The question here is which of 11 crystals that contain zinc has a band gap of 2.096 eV, within 0.100 eV. We calculate the band gap for one candidate at a time with r2SCAN+rVV10 in VASP. We relaxed the structures with r2SCAN first and then ran the calculations on them.

The table below gives the mean atomic mass of each candidate, which is known beforehand.

| candidate | structure | mean atomic mass (u) |
|---|---|---|
| ZnSnN2 | Pm | 53.03 |
| ZnAu | Pmma | 131.18 |
| ZnCu2PbSe2S2 | Fmm2 | 77.72 |
| MgZnSn2O4 | Cmmm | 48.89 |
| MgZnO2 | Pmn2_1 | 30.42 |
| ZnRu2Ge | P4/mmm | 85.04 |
| MgZn3O4 | Cmc2_1 | 35.56 |
| ZnSiO3 | R-3 | 28.29 |
| Mg2ZnHgTe4 | I-42m | 103.12 |
| Mg2ZnO3 | P-6m2 | 27.00 |
| ZnCd2HgTe4 | P3m1 | 125.15 |

Earlier results for crystals that contain zinc show that those with a higher mean atomic mass mostly have a smaller band gap. We use that to pick the next candidate. We start with MgZnSn2O4, which gives 0.000 eV. To bring the value up, we choose a crystal with a lower mean atomic mass, namely Mg2ZnO3 (27.00 u). The result is 2.405 eV. A straight line through the last two results puts the target at a mean atomic mass of about 29.81 u. Of the candidates left, MgZnO2 comes nearest (30.42 u), and it gives 2.324 eV. Too high, so the next candidate should have a higher mean atomic mass. We take MgZn3O4 (35.56 u) and get 1.776 eV. We stopped here without a match. Going by the results so far and the rule we searched with, the crystal we want should have a mean atomic mass between 30.42 u and 35.56 u, but none of the untried candidates falls in that range. The closest we got was MgZnO2, at 2.324 eV.